**Search among crystals that contain iron for a wanted density of states near the Fermi level**

The task was to find which of 11 crystals that contain iron had a density of states near the Fermi level of 0.183 states/eV per atom, within 0.020 states/eV per atom. The density of states near the Fermi level was calculated with PBEsol in VASP for one candidate at a time.

For each candidate, the mean nearest-neighbour distance was available from previous calculations. These values are listed here.

| candidate | structure | mean nearest-neighbour distance (Å) |
|---|---|---|
| TaFeB | P-62m | 2.25 |
| HoFe2Sn2 | I4/mmm | 2.69 |
| MnFeCoSn | F-43m | 2.55 |
| BaNbFe2O6 | R3 | 2.02 |
| FeNiPd2 | P2/m | 2.60 |
| Fe2TeSe | Pmmn | 2.48 |
| Sr2FeWO6 | Fm-3m | 2.11 |
| Fe2Co3Pd3 | R-3m | 2.42 |
| FeCo2Pt | P2/m | 2.56 |
| FeNiN | P4/mmm | 1.88 |
| FeCo4Ni | P3m1 | 2.43 |

For crystals that contain iron, earlier results had shown that the mean nearest-neighbour distance and the density of states near the Fermi level mostly rose together, with a larger mean nearest-neighbour distance giving a higher density of states near the Fermi level. We relied on this when choosing.

1. The calculation for the first candidate, MnFeCoSn, gave 0.803 states/eV per atom.
2. Since the value was too high, the next candidate had a smaller mean nearest-neighbour distance. This was Sr2FeWO6, with a mean nearest-neighbour distance of 2.11 Å, and it gave 0.197 states/eV per atom.

This was the crystal we had been looking for, and the search ended there.